# Finding the biaxial strain in the (010) plane that gives Zr3HfC4 (C2/m) a chosen density

Calculations with SevenNet-l3i5, run in SevenNet, can tell us at which biaxial strain in the (010) plane the density of Zr3HfC4 (C2/m) comes to 8.120 g/cm³, within a tolerance of 0.030 g/cm³. Only the following settings can be computed: -3, -1.5, 0, +1.5 and +3 %.

The search opens at 0 %, with a result of 7.964 g/cm³. The value so far is too low. Since stretching a crystal usually lowers its density, the next setting to try is −1.5 %, on the side this points to. It gives 8.134 g/cm³. The target of 8.120 g/cm³ has now been reached closely enough, and the search finishes after two runs. The runs also allow an interpolated estimate: exactly 8.120 g/cm³ at about −1.38 %.